Search over share of Sb replaced by As for a chosen mean nearest-neighbour distance of ScSbTeSe2 (R3m)

The target is a mean nearest-neighbour distance of 2.7662 Å for ScSbTeSe2 (R3m), with a tolerance of 0.0040 Å. The setting varied is the share of Sb replaced by As. Each run uses LDA in CP2K. Calculations are available only at 0, 25, 50, 75 and 100 %.

The first run is at 75 %. It gives 2.6951 Å. This value is too low. One run does not show which way to go. A second run is therefore made at 25 %. It gives 2.7214 Å. The last step went the right way but not far enough. The next run is at 0 %, further on. It gives 2.7669 Å. The result matches the target of 2.7662 Å within the tolerance. No further run is needed. An exact value of 2.7662 Å corresponds to about 0.4 %, by interpolation between the runs.

For reference, the following table gives every run in the order in which it was made.

| share replaced (%) | mean nearest-neighbour distance (Å) |
|---|---|
| 75 | 2.6951 |
| 25 | 2.7214 |
| 0 | 2.7669 |